Searching among crystals of space group P3m1 that contain tellurium for a crystal with a chosen mean nearest-neighbour distance

Calculations at the LDA level in CP2K are used here to find, one by one, which of 13 crystals of space group P3m1 that contain tellurium has a mean nearest-neighbour distance of 2.989 Å, within 0.020 Å.

The table gives the known mean atomic mass of every candidate.

```
candidate    mean atomic mass (u)
Bi6Te5Se                   164.24
Mg3TeSe2                    59.74
PTeI                        95.16
Zn5HgTe4Se2                 99.65
Zn2TeS                      72.60
Zn2GeTe3                    97.70
InGe2BiTe5                 123.01
Mo2TeS3                     69.28
Zn5HgTeSe5                  87.50
AlAgSb2Te5                 112.93
ScGeSb3Te7                 114.67
GaIn3Te2Se2                103.42
AlBiSb2Te5                 124.16
```

Among crystals of space group P3m1 that contain tellurium, a higher mean atomic mass has mostly gone with a larger mean nearest-neighbour distance in earlier results, and the choice here follows this.

Starting with Zn2GeTe3, the calculation gives 2.642 Å.

Since the result is too low, AlBiSb2Te5 is chosen next for its higher mean atomic mass of 124.16 u, and it gives 2.999 Å.

That matches 2.989 Å closely enough, so the search stops after two runs.